## A crystal with a set effective electron mass, sought among crystals that contain tantalum

Among 10 crystals that contain tantalum, one with an effective electron mass of 1.43 mₑ, within 0.06 mₑ, is to be found. Candidates are calculated one at a time with PBE in CP2K.

Known minimum direct gap of the candidates, from previous calculations:

```
candidate,minimum direct gap (eV)
TaPb2BiO6 (Fm-3m),1.13
NaTaO3 (P4/mbm),2.60
ScTa2AlO8 (Imm2),2.69
TaNbAl2O8 (I-4),3.01
NaTaO3 (R-3),4.85
TaNbAg2O6 (R-3),1.60
TaAl2BiO8 (P2),0.97
Sr2ScTaO6 (C2/m),3.40
LaTaO4 (P2/c),4.26
SrLi2Ta2O7 (I4/mmm),2.75
```

Earlier results for crystals that contain tantalum show that those with a larger minimum direct gap mostly have a larger effective electron mass. This was used to guide the choice. First candidate: NaTaO3 (R-3). Result: 1.99 mₑ. Too high. Next comes LaTaO4, whose minimum direct gap is smaller (4.26 eV). Result: 1.47 mₑ. This crystal meets the target. The search was completed in two runs.